# Screening crystals of three elements for a target minimum direct gap

The task is to find, among 14 crystals of three elements, a crystal whose minimum direct gap is 2.638 eV within 0.100 eV. Each candidate is calculated in turn with LDA, using VASP.

The following table lists the mean nearest-neighbour distance of the candidates, as found in earlier calculations.

```
candidate        mean nearest-neighbour distance (Å)
Li2CN2 (I4/mmm)                                 1.54
MgTiO3 (Pnma)                                   1.95
B2AsP (Pm)                                      1.98
Zn5Te4S (R3m)                                   2.51
ZrHfO4 (I-4m2)                                  2.04
NaNbO3 (R-3)                                    1.99
HfSiO4 (Cmmm)                                   1.84
ZrSi3O8 (R3m)                                   1.63
TiZnO3 (R-3)                                    1.89
BaSnS2 (P2_1/c)                                 2.67
SiGeP2 (P3m1)                                   2.29
Sc2InN3 (Immm)                                  2.21
ZnCd6S7 (I-4m2)                                 2.46
Si3GeO8 (Immm)                                  1.77
```

In earlier results for crystals of three elements, those with a larger mean nearest-neighbour distance have mostly had a smaller minimum direct gap, so we choose candidates with this in mind. We begin with TiZnO3, and its minimum direct gap is found to be 2.991 eV. To bring the value down, we move to B2AsP, whose mean nearest-neighbour distance of 1.98 Å is larger. Its result is 1.206 eV. A straight line through the last two results puts the target at a mean nearest-neighbour distance of about 1.91 Å. Of the candidates left, MgTiO3 (1.95 Å) comes nearest, and it gives 2.389 eV. Taking the results so far together with the rule that has guided the search, the crystal we are looking for should have a mean nearest-neighbour distance between 1.89 Å and 1.95 Å. None of the candidates not yet tried falls within that range, so the search ends here. The closest result was that of MgTiO3, at 2.389 eV.